Target: a band gap of 1.59 eV for Al2In3BN6 (P31m), tolerance 0.01 eV. Variable: strain along [0001] under uniaxial stress. Calculations: GLLB-SC in GPAW 26.7.0. Structural relaxation was done separately, with PBE, prior to these calculations. The accessible settings are limited to -0.5, 0, +0.5 and +1 %.

At +0.5 %, the first result is 1.66 eV.

The result is above the target. A second run at -0.5 % is needed to see which way to go, and it gives 1.79 eV.

The last two runs, joined by a straight line, give an estimate of about +1.04 %. The next run is at +1 %, the nearest setting available, and gives 1.59 eV.

This satisfies the tolerance, so no further runs are needed. Total: three runs.